# Finding a target shear modulus among crystals of space group Imm2

Calculations with LDA in CP2K 2026.2, one candidate at a time, should find which of 12 crystals of space group Imm2 has a shear modulus of 45 GPa within 2 GPa.

Earlier calculations provide the following values of the volume per atom for the candidates.

| candidate | volume per atom (Å³) |
|---|---|
| Si5Ge | 19.90 |
| Ga3As2P | 21.34 |
| Al4GaP5 | 19.95 |
| AlGa2SbP2 | 22.32 |
| Al3P2N | 16.07 |
| In3As2P | 26.70 |
| Si5C | 15.80 |
| Al3As2P | 21.52 |
| Cd4HgS5 | 24.47 |
| Al3Sb2P | 25.26 |
| Al2GaSb2As | 26.14 |
| Mg3Se2S | 24.69 |

Earlier results for crystals of space group Imm2 guide the search. In these crystals, the shear modulus is mostly lower when the volume per atom is larger. The search starts with Cd4HgS5, whose shear modulus comes out as 18 GPa. This is too low, so the next candidate has a smaller volume per atom: Al4GaP5, with 19.95 Å³. It gives 51 GPa. Joining the last two results by a straight line, we expect the target at a volume per atom of about 20.77 Å³. Ga3As2P, at 21.34 Å³, lies nearest and gives 49 GPa. This is too high, so the next candidate has a larger volume per atom: AlGa2SbP2, with 22.32 Å³. It gives 45 GPa. This crystal is therefore the one the search looks for.